# Selecting a crystal from the crystals that contain cadmium by its elastic constant C13

We sought which of 10 crystals that contain cadmium has an elastic constant C13 of 37.5 GPa, within 3.0 GPa, calculating the elastic constant C13 one candidate at a time with MACE-MPA-0 in MACE 0.3.16.

Table entries below give the volume per atom of each candidate as known from earlier calculations.

```
candidate   structure  volume per atom (Å³)
In2Cd3O6          R3m                15.622
Be4CdAu3           R3                13.292
TiCd2SnO6          R3                12.912
Hf2ZnCdO6          R3                12.662
Y4CdAgHg2        R-3m                25.578
In2CdS4           I-4                26.973
AlCdCoRu         P4mm                14.555
Mn2CdSnO6          R3                12.025
MgCdS2          I-42d                24.609
In4CdAs4Te        R3m                31.025
```

For crystals that contain cadmium, earlier results indicate that the elastic constant C13 is mostly lower where the volume per atom is larger. We use this to guide the choice. We began with Mn2CdSnO6, whose elastic constant C13 comes out as 104.7 GPa. The value lies above the target, and the next candidate, MgCdS2, has a larger volume per atom of 24.609 Å³. It yields 47.6 GPa. A linear estimate from the last two results places the target near a volume per atom of 26.835 Å³. The closest remaining candidate is In2CdS4, with 26.973 Å³. It gives 25.9 GPa. On a linear estimate from the two most recent results, the target corresponds to a volume per atom near 25.709 Å³. The closest remaining candidate is Y4CdAgHg2, at 25.578 Å³. Its result is 36.4 GPa. This matches the target of 37.5 GPa within the tolerance, so this crystal is the one in question.